For Os (hcp), the question is which pressure yields a Fermi velocity of 7.99 ×10⁵ m/s within 0.01 ×10⁵ m/s. Calculations with PBEsol, carried out in VASP, provide the answer. Calculations are available only at the following settings: 0, 1.5, 3, 4.5 and 6 GPa.

The search opens with a run at 3 GPa, which gives 8.02 ×10⁵ m/s.

The value lies above the target. Since one run alone cannot show the direction, we try 0 GPa next and obtain 7.96 ×10⁵ m/s.

Fitting a straight line to the last two results gives an estimate of about 1.5 GPa. The nearest available choice is 1.5 GPa, where the calculation returns 7.99 ×10⁵ m/s.

This meets the target of 7.99 ×10⁵ m/s within the tolerance, which concludes the search after three runs.